The search covers 9 crystals that contain ruthenium and looks for a mean nearest-neighbour distance of 2.05 Å ± 0.03 Å. Each candidate gets its own PBEsol calculation in VASP.

The following list shows the mean atomic mass, known for all candidates.

| candidate | structure | mean atomic mass (u) |
|---|---|---|
| Ta2RuCN2 | Pm | 83.8 |
| NbRu | NiAs type | 97.0 |
| GdRu3Si2 | P6/mmm | 86.1 |
| ZrVRuN3 | P-6 | 47.5 |
| Ta3Ru | Cmcm | 161.0 |
| ZrRu2 | P6_3/mmc | 97.8 |
| CoRu | Cmcm | 80.0 |
| Pd2RuBi3 | R-3c | 156.8 |
| Ru2Ge3 | P-4c2 | 84.0 |

The choice follows a trend seen in earlier results for crystals that contain ruthenium. Those with a higher mean atomic mass mostly have a larger mean nearest-neighbour distance. The first candidate is NbRu, with a mean nearest-neighbour distance of 2.60 Å. That is too high, so the next candidate has a lower mean atomic mass: CoRu, at 80.0 u. It gives 2.39 Å. The last two results, joined by a straight line, call for a mean atomic mass near 52.5 u. Among the candidates left, ZrVRuN3 at 47.5 u comes nearest and gives 2.06 Å. This crystal is the one the search looks for, and the search ends after three runs.